### Setting the density of NbN (I4_1md) through the biaxial strain in the (100) plane

We want to know at which biaxial strain in the (100) plane the density of NbN (I4_1md) comes to 8.38 g/cm³, give or take 0.03 g/cm³. The calculations were done with PBE in VASP. Keep in mind that we can run it at -2, -1, 0, +1 and +2 %, and at no other setting.

The first run was at 0 %, with a result of 8.12 g/cm³. Up to now the value is too low. It is known that stretching a crystal usually lowers its density. Following that, the search moves on to -1 %, where the result is 8.25 g/cm³.

Going by a straight line through the last two points, the target should be reached near -2.0 %. The nearest available setting, -2 %, gave 8.38 g/cm³. That meets the target within the tolerance, so there was no need to go further. In all, the search used three runs.